The task is to find the pressure at which Al4C3 (R-3m) has a mean nearest-neighbour distance of 1.94 Å, to within 0.01 Å. The calculations use PBE in Quantum ESPRESSO. Only 0, 5, 10, 15 and 20 GPa can be chosen as settings for a run.

We start at 0 GPa and obtain 1.98 Å. The current value is too high, and since pressure usually brings the atoms closer together, we choose 10 GPa for the next run. It yields 1.94 Å. With this, we are within the tolerance of the target, and no further runs are needed.